To find the pressure that gives Pb5Te4S (I4/mmm) a volume per atom of 32.75 Å³ (within 0.07 Å³), I ran a series of PET-OMat-S calculations in UPET 0.3.1. The set of settings is fixed at 0, 0.5, 1, 1.5 and 2 GPa, and runs outside that set are not possible.

At 0.5 GPa the result is 33.44 Å³.

So far the result is too high, and because pressure lowers the volume per atom, the search moves to 1 GPa. That run gives 33.07 Å³.

A linear estimate based on the last two runs suggests 1.43 GPa. The closest setting is 1.5 GPa, and the calculation there gives 32.71 Å³.

That falls within the tolerance around the target, which ends the search.